# Searching crystals of three elements for a given mean nearest-neighbour distance

Among 13 crystals of three elements, we look for one with a mean nearest-neighbour distance of 2.78 Å ± 0.03 Å. Candidates are calculated one by one with PET-OMat-S in UPET 0.3.1. The mean atomic mass of each candidate is already known:

```
candidate  structure  mean atomic mass (u)
Cd4TeSe3      P6_3mc                   102
Rb3NbSe4       I-42m                    83
LaNi2As2      P4/nmm                    81
GdScTe2         R-3m                   114
Zn2CdTe3          Cm                   104
VZnNi           Imm2                    58
Al4CuRh         I422                    46
CaHF          P4/nmm                    20
Ta2W3Mo         Cmm2                   168
Ga3InP4         P3m1                    56
Nb2NiSe6    P4_2/mnm                    80
Mn3GaN         Pm-3m                    50
ScTaO4          P2/c                    48
```

For crystals of three elements, a higher mean atomic mass has mostly gone with a larger mean nearest-neighbour distance in earlier results, and the choice follows this. The first candidate is VZnNi. Its mean nearest-neighbour distance comes out as 2.55 Å. To raise the result, the next crystal has a higher mean atomic mass: Rb3NbSe4, 83 u, giving 2.80 Å. This crystal meets the target 2.78 Å, and the search ends.